Calculations with PET-OMAD-S, run in UPET 0.3.1, can tell us at which biaxial strain in the (001) plane the volume per atom of Si3Ge3Sn2 (Pm) comes to 24.790 Å³, within a tolerance of 0.080 Å³. It helps to keep in mind that the calculations cover just -2.4, -1.2, 0, +1.2 and +2.4 %, and nothing beyond these settings.

The search opens at 0 %, with a result of 24.381 Å³. With the current result too low, physics offers a clear hint: stretching a crystal usually gives it more volume. Following that hint, the search moves to +2.4 %, which gives 25.228 Å³. A linear estimate from the last two runs puts the target near +1.2 %. The nearest setting we can use is +1.2 %, and it yields 24.797 Å³. This is close enough to the target of 24.790 Å³, so the search stops after three runs.